The task is to find a crystal with a minimum direct gap of 6.78 eV, within 0.20 eV, among 11 crystals of two elements. Each candidate is calculated separately with PBE0@PBE in GPAW. The structures used here come from an earlier relaxation with PBEsol.

The table below lists the mean atomic masses of the candidates, which are already known.

```
candidate  structure  mean atomic mass (u)
CaO        rock salt                 28.04
ZnSe2           Pa-3                 74.44
Li3Sb       P6_3/mmc                 35.65
CaBr2           Pnnm                 66.63
CdTe        wurtzite                120.00
SrSe       rock salt                 83.30
SnO2            Pa-3                 50.24
SrO           P4/nmm                 51.81
SnO2          P6_222                 50.24
RbH        rock salt                 43.24
SiS2           I-42d                 30.74
```

Among crystals of two elements, a higher mean atomic mass has in earlier results mostly gone together with a smaller minimum direct gap. The search draws on this tendency.

The first candidate is ZnSe2. Its minimum direct gap comes out as 2.46 eV.

Since the value is too low, the next candidate should have a lower mean atomic mass. For CaO (28.04 u), the result is 6.77 eV.

This meets the target of 6.78 eV within the tolerance. The crystal sought has been found after two runs.